Using VASP 6.6.1 at the PBEsol level, we calculate the bulk modulus of 11 crystals of four elements one at a time until a value of 60.70 GPa, within 6.00 GPa, is found. Previously computed values of the formation energy are collected for all candidates in the following table.

| candidate | formation energy (eV/atom) |
|---|---|
| MgBeHg2Te4 (P3m1) | −0.284 |
| BaSn2PbO6 (Amm2) | −1.935 |
| AlGaBiAs (I2_12_12_1) | −0.118 |
| CsTlP2S6 (Imm2) | −0.527 |
| HfTiSn2O8 (C2/m) | −2.570 |
| YSc2InN4 (Pmmm) | −1.412 |
| Ca2HfGeO6 (Fm-3m) | −2.895 |
| MgZnCd2S4 (P3m1) | −0.845 |
| NaCeTi2O6 (Fm-3m) | −3.045 |
| MgGaInSe4 (R3m) | −0.647 |
| TaCu3TeSe3 (R3m) | −0.416 |

Previous results for crystals of four elements reveal an inverse correlation: those with a higher formation energy mostly exhibit a lower bulk modulus. This informs the order of evaluation.

The initial calculation, for NaCeTi2O6, returns a bulk modulus of 196.01 GPa.

Since the result lies above the target, the next candidate should have a higher formation energy. The choice is MgZnCd2S4 (−0.845 eV/atom), giving 63.26 GPa.

The target is reproduced within the tolerance, and this crystal is accordingly selected.